Objective: a mean nearest-neighbour distance of 2.99 Å ± 0.05 Å among 10 crystals of three elements. Method: PBE in VASP 6.6.1, one candidate per run. Candidates and their known mean atomic masses:

\begin{tabular}{lrr}
\hline
candidate & structure & mean atomic mass (u) \\
\hline
In3Ni2Cu & Cmmm & 88 \\
Hg4Te3Se & R-3m & 158 \\
Mg2Al2O5 & P-1 & 20 \\
La4P2S3 & P-6m2 & 79 \\
FeCoNi2 & F-43m & 58 \\
YbScSb4 & Amm2 & 118 \\
Hf2SiC & Pmm2 & 99 \\
AgAuO & half-Heusler & 107 \\
MnFe5Co4 & P4/mmm & 57 \\
Ga3PO7 & R3m & 32 \\
\hline
\end{tabular}

Among crystals of three elements, a higher mean atomic mass has mostly gone with a larger mean nearest-neighbour distance in earlier results, and the search uses this to choose the next candidate.

1. The first candidate is FeCoNi2. Its mean nearest-neighbour distance comes out as 2.44 Å.
2. Too low. Moving to a higher mean atomic mass, Hf2SiC (99 u) is calculated and yields 2.43 Å.
3. Against the rule of thumb, the result for Hf2SiC increased the distance to the target. Mean atomic mass does not account for everything, so further candidates are calculated. Since the result is below target, Hg4Te3Se is chosen for its higher mean atomic mass of 158 u. It gives 3.01 Å.

This crystal meets the target, and no further candidates need to be checked.